**Tuning the volume per atom of FeNiPdPt (P2/m): a search over strain along [100] under uniaxial stress**

The volume per atom of FeNiPdPt (P2/m) is calculated at several values of strain along [100] under uniaxial stress with PBEsol in GPAW, until it reaches 13.13 Å³ to within 0.02 Å³. Runs can be carried out at 0, +1.5, +3 and +4.5 %, and nowhere in between.

The first run, at 0 %, gives 13.10 Å³. At this stage the result is too low. It is known that stretching a crystal usually gives it more volume, so the search moved to +1.5 %, which gave 13.18 Å³. The target of 13.13 Å³ falls between the results of two adjacent settings, 0 % and +1.5 %, and no available setting lies between these. Neither result is within the tolerance. The best available is 0 %, giving 13.10 Å³, and a straight-line estimate places the target near +0.6 %.